You want to know which of 8 crystals of space group P4_32_12 comes to a volume per atom of 31.58 Å³, give or take 1.00 Å³. I work through them one at a time with PET-OMAD-S in UPET 0.3.1. I start from the known mean atomic mass of the candidates, listed here.

| candidate | mean atomic mass (u) |
|---|---|
| Ba3Ge2 | 111 |
| Ba3Pb2 | 165 |
| SeO2 | 37 |
| Cu2S | 53 |
| CO2 | 15 |
| Ba3Si2 | 94 |
| TeO2 | 53 |
| Ba3Sn2 | 130 |

The choice follows a trend from earlier results for crystals of space group P4_32_12: a higher mean atomic mass mostly comes with a larger volume per atom. Ba3Pb2 goes first, at 39.77 Å³. The value is too high. Next is Ba3Sn2, with a lower mean atomic mass of 130 u, and it gives 38.19 Å³. Since the result lies above the target, I pick Ba3Ge2, whose mean atomic mass is lower at 111 u. It gives 32.89 Å³. The linear estimate from the last two results points to a mean atomic mass of about 106 u. Ba3Si2 is nearest among those left, with 94 u, and comes out at 31.96 Å³. It falls within the tolerance, so this crystal is the one, found after four runs.